# Finding a crystal with a chosen formation energy among crystals of space group Cmcm

For a set of 11 crystals of space group Cmcm, the task is to find one with a formation energy of -0.93 eV/atom, within 0.10 eV/atom. Candidates are calculated one by one with r2SCAN in the unnamed plane-wave code. The table below lists the mean nearest-neighbour distance of every candidate, taken from earlier calculations.

| candidate | mean nearest-neighbour distance (Å) |
|---|---|
| MgVO3 | 1.823 |
| NaH2ClO | 1.495 |
| SrMgO2 | 2.117 |
| Ni2W | 2.519 |
| Ti2W | 2.609 |
| MgZnAg | 2.617 |
| NbC | 2.171 |
| BaAsF | 2.599 |
| NbSi2 | 2.516 |
| Ti2AlO5 | 1.889 |
| K2PbO3 | 2.263 |

Among crystals of space group Cmcm, a larger mean nearest-neighbour distance has mostly come with a higher formation energy in earlier results. The search used this to decide which candidate to try.

For the first candidate, Ni2W, the result is -0.04 eV/atom. Too high, so a crystal with a smaller mean nearest-neighbour distance is tried: K2PbO3, at 2.263 Å, which gives -1.36 eV/atom. Because this is too low, we move to a larger mean nearest-neighbour distance and calculate NbSi2, whose mean nearest-neighbour distance is 2.516 Å. This gives -0.40 eV/atom. The search ends here without a match. After three runs, the results and the search rule place the mean nearest-neighbour distance of the wanted crystal between 2.263 Å and 2.516 Å, but no remaining candidate falls in that interval. K2PbO3 came closest at -1.36 eV/atom.